# The maximum atomic spin moment of crystals that contain platinum and the choice of a candidate

This search covers 11 crystals that contain platinum. The target is a maximum atomic spin moment of 1.247 μB, within 0.020 μB, calculated with PBE+D3(BJ) in VASP for one candidate at a time.

Values of mean nearest-neighbour distance from prior calculations are available for all candidates:

| candidate | mean nearest-neighbour distance (Å) |
|---|---|
| VPt2Se6 (P-3m1) | 2.518 |
| VPtSe2S2 (C2/m) | 2.430 |
| Pt3ReSe2S6 (P2/m) | 2.412 |
| VPt2Te6 (C2/m) | 2.698 |
| VPtSe2S2 (Pm) | 2.378 |
| Pt2Re2SeS7 (P3m1) | 2.422 |
| VPt2Te2Se4 (P-3m1) | 2.581 |
| VPtSe4 (P2/m) | 2.506 |
| HfVPtSe6 (P3m1) | 2.562 |
| VPtTe4 (P2/m) | 2.694 |
| VPtS4 (P2/m) | 2.372 |

Earlier results for crystals that contain platinum show that those with a larger mean nearest-neighbour distance mostly have a larger maximum atomic spin moment. This guides the choice of candidates.

First, VPt2Te2Se4 is calculated, giving 1.651 μB. The result exceeds the target, so the search turns to a smaller mean nearest-neighbour distance. With VPtSe4, whose mean nearest-neighbour distance is 2.506 Å, the value is 1.336 μB. As the value is above the target, VPtSe2S2 (C2/m) is tried next, having a smaller mean nearest-neighbour distance (2.430 Å). It yields 1.242 μB. VPtSe2S2 (C2/m) meets the target with 1.242 μB, after three runs.